The question considered here is which pressure gives TiAl3 (I4/mmm) a density of 3.53 g/cm³, to within 0.01 g/cm³. It is answered with PBEsol calculations carried out in VASP. The set of settings at which calculations were possible is limited to 0, 1.5, 3 and 6 GPa.

Calculated at 0 GPa, the value is 3.43 g/cm³. The search has so far produced a value that is too low. As pressure raises the density, the next run is made at 3 GPa, which returns 3.52 g/cm³. The target is thus reached within the tolerance, and the search ends here.